We require a crystal, from 8 crystals of three elements, whose volume per atom is 29.77 Å³ (tolerance 0.60 Å³). Each candidate is calculated in turn with VASP at the PW91 level.

The candidates and their known mean atomic masses are listed below.

```
candidate	structure	mean atomic mass (u)
MgGeN2	R-3m	31.24
LuTaO4	P-4m2	69.99
ScAgC2	P4/nmm	44.21
SiGe3Sn4	Cm	90.10
KYS2	R-3m	48.03
ZnCdO2	P-4m2	52.45
WMoN2	P-3m1	76.95
In2AsN	Pmn2_1	79.64
```

For crystals of three elements, previous results indicate that the volume per atom is mostly larger where the mean atomic mass is higher. The choice of the next candidate follows this trend. The first calculation, for KYS2, yields 26.12 Å³. Next comes ZnCdO2, chosen for its higher mean atomic mass of 52.45 u because the last result was too low, and it yields 14.50 Å³. ZnCdO2 went the wrong way, against the expected trend. Evidently the mean atomic mass does not decide the matter alone. Next comes In2AsN, chosen for its higher mean atomic mass of 79.64 u because the last result was too low, and it yields 21.79 Å³. This is below the target, so a crystal with a higher mean atomic mass was chosen next: SiGe3Sn4, whose mean atomic mass is 90.10 u. It gives 29.63 Å³. This is the crystal sought, and the search ends after four runs.